**Finding the strain along [100] under uniaxial stress that gives Cu4SbAs (P4mm) a chosen volume per atom**

This section determines the strain along [100] under uniaxial stress that brings the volume per atom of Cu4SbAs (P4mm) to 14.915 Å³ within 0.010 Å³. The calculations use PET-OMAD-S in UPET 0.3.1. The calculations cover only the settings -2, -1, 0, +1 and +2 %.

The first run, at 0 %, gives 14.801 Å³. So far the value is too low. Given that stretching a crystal usually gives it more volume, the search turns to +1 %, where the calculation yields 14.858 Å³. A linear estimate from the last two runs places the target near +2.0 %. We run at +2 %, the closest available setting, and obtain 14.920 Å³. Here the result reaches the target of 14.915 Å³ within the tolerance, and the search ends.

The table below collects the runs just described and keeps the order in which they were carried out.

| strain (%) | volume per atom (Å³) |
|---|---|
| 0 | 14.801 |
| 1 | 14.858 |
| 2 | 14.920 |